The question was at which pressure the minimum direct gap of GaAs (zinc blende) reaches 1.017 eV, within 0.010 eV. It was answered by calculations with r2SCAN in GPAW. Calculations are restricted to the settings 0, 0.5, 1, 1.5 and 2 GPa, and no others can be run.

A value of 1.069 eV was obtained from the first run, at 1 GPa. Too high a value was obtained, and one run does not show which way to go. A second run at 2 GPa gave 1.173 eV. A straight line through the last two runs reaches the target at about 0.50 GPa. The nearest available setting, 0.5 GPa, was run next and gave 1.015 eV. The target of 1.017 eV is met within the tolerance, so no further runs were needed.